### Which of the aluminium-doped crystals has the wanted substitution energy

Calculations with r2SCAN in the unnamed plane-wave code are used to find which of 10 aluminium-doped crystals reaches a substitution energy of 1.53 eV, within 0.08 eV. We go through the candidates one by one. Before we begin, it helps to see what is known. Earlier calculations give the following changes in volume per atom for the candidates.

| candidate | crystal structure | defect | change in volume (%) |
|---|---|---|---|
| Si2GeSnC2 | P3m1 | Al-doped, cell of 36 atoms | -0.09 |
| LiNi2P2 | I4/mmm | Al-doped, cell of 25 atoms | 0.45 |
| Zn4BeTe2Se3 | Imm2 | Al-doped, cell of 30 atoms | 1.31 |
| Re3MoTe4S4 | R3m | Al-doped, cell of 48 atoms | 1.41 |
| WMoSi2C4 | P3m1 | Al-doped, cell of 32 atoms | 0.85 |
| WSiC2 | R3m | Al-doped, cell of 28 atoms | 1.19 |
| YB6 | Pm-3m | Al-doped, cell of 28 atoms | 6.81 |
| MgInAg2F7 | Imma | Al-doped, cell of 44 atoms | -2.83 |
| KHgAs | P6_3/mmc | Al-doped, cell of 24 atoms | -0.32 |
| Si5GeSnC | Cm | Al-doped, cell of 32 atoms | -0.04 |

Earlier results for aluminium-doped crystals show that those with a larger change in volume per atom mostly have a higher substitution energy. We use this to guide the choice.

First in line is Al-doped KHgAs. The calculated substitution energy is 0.16 eV. We are below the target, so the next crystal should have a larger change in volume per atom. Al-doped Zn4BeTe2Se3 fits, with 1.31 %, and gives 1.52 eV. That is close enough to 1.53 eV, and the search ends with this crystal.